Using PBEsol in VASP 6.6.1, we calculate the bulk modulus of 14 crystals that contain tellurium one at a time until we find one at 54 GPa, within 1 GPa.

We start from the volume per atom of each candidate, which earlier calculations provide:

| candidate | volume per atom (Å³) |
|---|---|
| CaTe (P6_3/mmc) | 38.610 |
| Hg5Te4S (Imm2) | 32.592 |
| MgZnCd2Te4 (Pmm2) | 32.354 |
| RhTe (rock salt) | 19.588 |
| MgCdTeSe (P3m1) | 30.515 |
| Sr4Te3O (Pm-3m) | 32.634 |
| BaTeS2 (P-42_1m) | 25.497 |
| GaIn2Te2Se (P3m1) | 26.168 |
| BaSr3Te4 (Pm-3m) | 37.748 |
| CdHg4Te5 (Imm2) | 34.540 |
| RbInTe2 (I4/mcm) | 35.344 |
| ZnBeTe2 (P3m1) | 24.980 |
| CdPb2Te2S (P-3m1) | 28.529 |
| TlSbTe2 (R-3m) | 32.381 |

Among crystals that contain tellurium, a larger volume per atom has mostly gone together with a lower bulk modulus in earlier results. That trend helps decide which candidate to try next.

1. We started with Sr4Te3O, which gives 39 GPa.
2. Too low. We therefore moved to a smaller volume per atom and took MgCdTeSe, with 30.515 Å³. It yields 43 GPa.
3. A linear estimate from the two most recent results gives a volume per atom of about 24.688 Å³. The nearest remaining crystal is ZnBeTe2, with 24.980 Å³, and it gives 54 GPa.

With this value inside the tolerance, the search is complete and this crystal is the answer.